An effective hole mass of 1.98 mₑ, within 0.05 mₑ, is sought among 10 crystals of space group P2/c that contain oxygen. For this purpose, the candidates are calculated individually with VASP at the r2SCAN level.

Earlier calculations provide the minimum direct gap of every candidate, as summarised in the table below.

```
candidate  minimum direct gap (eV)
LuNbO4                         4.1
TaBi2PO8                       4.4
TaVBi2O8                       2.9
LaTaO4                         4.7
LuTaO4                         4.9
YTaO4                          4.9
TaBi2AsO8                      4.1
YNbO4                          4.2
TaBi2SbO8                      3.1
TaNbBi2O8                      3.8
```

In earlier results for crystals of space group P2/c that contain oxygen, the minimum direct gap and the effective hole mass mostly increase together. This relation, limited to crystals of space group P2/c that contain oxygen, served as a guide in the search.

The first candidate is LuNbO4, for which an effective hole mass of 1.71 mₑ is obtained.

With the result below the target, TaBi2PO8 is selected next for its larger minimum direct gap of 4.4 eV. This yields 1.21 mₑ.

For TaBi2PO8, the deviation from the target increased rather than decreased, indicating that the minimum direct gap does not fully account for the result. The search proceeds nonetheless. A crystal with a larger minimum direct gap is required because the result lies below the target. LuTaO4, with a minimum direct gap of 4.9 eV, is calculated next and gives 2.00 mₑ.

This crystal is thus the one sought, and no further candidates were calculated. In total, three runs were made.